# Crystals that contain lithium: screening by Young's modulus

Calculations with PET-OMAD-S in UPET are used to identify, among 17 crystals that contain lithium, a crystal with a Young's modulus of 31 GPa, within 3 GPa. Candidates are taken one at a time.

The table below lists the volume per atom of each candidate as obtained in earlier calculations.

| candidate | structure | volume per atom (Å³) |
|---|---|---|
| Li3Bi | Fm-3m | 18.38 |
| Li3As | P6_3/mmc | 15.74 |
| Li4Zn4As3P | P-43m | 16.49 |
| KLiTe | P6_3/mmc | 30.23 |
| Li2Al3AgTe6 | P31m | 26.10 |
| LiMgPdSn | F-43m | 16.58 |
| LiW6Se8 | R-3 | 19.93 |
| LiIn2CuS4 | I-4 | 21.47 |
| LiGa2Ru | Heusler | 13.38 |
| Li2MgIn | Heusler | 18.29 |
| LiF | wurtzite | 9.97 |
| Li3Ag3Sn2 | Pmm2 | 17.30 |
| Na2LiInP2 | P-4m2 | 20.32 |
| Li3In2CoO6 | C2/m | 9.97 |
| LiMgCdPd | F-43m | 16.47 |
| Li2CuSn | F-43m | 14.95 |
| Li2AlGa2As | P3m1 | 17.60 |

The choice was guided by a trend found in earlier results for crystals that contain lithium: where the volume per atom is larger, the Young's modulus is mostly lower.

The first calculation, for Na2LiInP2, yields a Young's modulus of 61 GPa.

To lower the result, a candidate with a larger volume per atom is selected: Li2Al3AgTe6 (26.10 Å³), giving 33 GPa.

This crystal is therefore the one sought.